Using VASP and LDA, we search for the biaxial strain in the (100) plane at which Cd4PbSeS4 (I-4m2) reaches a density of 5.28 g/cm³ within 0.01 g/cm³. Calculations are available only at the following settings: -3, -1.5, 0, +1.5 and +3 %.

Starting at 0 %, the calculation yields 5.43 g/cm³. Recall that stretching a crystal usually lowers its density. The value so far being too high, the next run takes +3 %, and the result is 5.28 g/cm³. Here the result meets the target within the tolerance, and the search is complete after two runs.